## Reaching a chosen density in Fe2P (P-62m) by adjusting the share of P replaced by As

For Fe2P (P-62m), the share of P replaced by As giving a density of 8.16 g/cm³ within 0.06 g/cm³ is sought through PBE calculations in GPAW. Runs are available at 0, 33.3, 66.7 and 100 % and at no intermediate values.

The first run, at 33.3 %, gives 7.44 g/cm³. The value falls short of the target. Since a single run gives no direction, we try 100 % next, obtaining 8.14 g/cm³. The result agrees with the target of 8.16 g/cm³ within the tolerance, and the search is complete.